# Targeting a specified minimum direct gap in GeSnSeS (single layer) through control of biaxial strain in its plane

At what biaxial strain in its plane does GeSnSeS (single layer) attain a minimum direct gap of 1.29 eV, to within 0.01 eV? Calculations with PBEsol in FLEUR are used to answer this. Prior to these calculations, all structures were relaxed with LDA. Within this study, a crystal can be evaluated at 0, +1, +2 and +4 % only.

At 0 %, the initial calculation yields 1.21 eV. The first run lay at the limit of the available settings, and its value is too low. Of the settings left, +2 % is taken next. The result is 1.29 eV. This agrees with the target of 1.29 eV within the tolerance, and the search ends after two runs.